Determination of the biaxial strain in the (0001) plane at which GaCuS2 (P3m1) attains a specified mean nearest-neighbour distance

A value of the biaxial strain in the (0001) plane is sought for which GaCuS2 (P3m1) has a mean nearest-neighbour distance of 2.216 Å, within 0.002 Å. The mean nearest-neighbour distance is calculated with PET-MAD-S 1.6 using UPET. Only the settings -4.5, -3, -1.5 and 0 % can be used for runs.

A first calculation is made at -4.5 %, with the result 2.206 Å.

Because stretching a crystal usually moves its atoms apart, a value that is too low indicates on which side the search should continue. Accordingly, -3 % is tried next, and 2.216 Å is obtained. Agreement with the target within the tolerance is reached, and the search is closed, two runs having been made.